**Search among crystals of space group P-3m1 for a specified Young's modulus**

A Young's modulus of 143.8 GPa, within 10.0 GPa, was sought among 16 crystals of space group P-3m1 by calculating one candidate at a time with MACE-MPA-0 in MACE 0.3.16.

The mean nearest-neighbour distance of each candidate, as known from earlier calculations, is listed in the following table.

| candidate | mean nearest-neighbour distance (Å) |
|---|---|
| Gd2O3 | 2.32 |
| Fe5CoTe6 | 2.59 |
| Ti8Al2C3N3 | 2.20 |
| Gd2SeO2 | 2.46 |
| CsKI2 | 3.70 |
| Cs2CoNiCl6 | 2.67 |
| YbGdAl2O6 | 1.95 |
| LuYAl2O6 | 1.94 |
| HfTi2Pb3O9 | 2.12 |
| Ta3Nb3B4C2 | 2.28 |
| YInCu2O4 | 1.95 |
| In2Au2Sn | 2.86 |
| Cu3AuSn4 | 2.65 |
| Sr2MgNb2PbO9 | 2.17 |
| In3Ir2 | 2.74 |
| Ba3Ta2PbO9 | 2.20 |

Earlier results for crystals of space group P-3m1 show that those with a larger mean nearest-neighbour distance mostly have a lower Young's modulus. This relation was used to guide the choice of candidates.

A value of 110.2 GPa was obtained for the first candidate, Fe5CoTe6. As the value fell short of the target, Gd2SeO2, whose mean nearest-neighbour distance is smaller at 2.46 Å, was calculated next and gave 142.1 GPa. This crystal is thus the one that was looked for, and no further candidates were calculated.